## Tuning the in-plane stress of MgCdSn2O6 (R3) by biaxial strain in the (0001) plane

To find the biaxial strain in the (0001) plane at which MgCdSn2O6 (R3) had an in-plane stress of 6.2 GPa, within 0.7 GPa, a series of PBEsol calculations was run in VASP 6.6.1. The calculations were restricted to the settings -2, -1, +1 and +2 %, and no other values were accessible.

A first run was made at -2 % and gave -7.0 GPa. Because more stretching needs more tensile stress, and the value obtained so far was too low, the appropriate next setting was +1 %. It gave 3.2 GPa. Drawing a straight line through the last two results placed the target near +1.9 %. The closest setting available was +2 %, and it gave 6.3 GPa. Since this fell within the tolerance, the search stopped after three runs.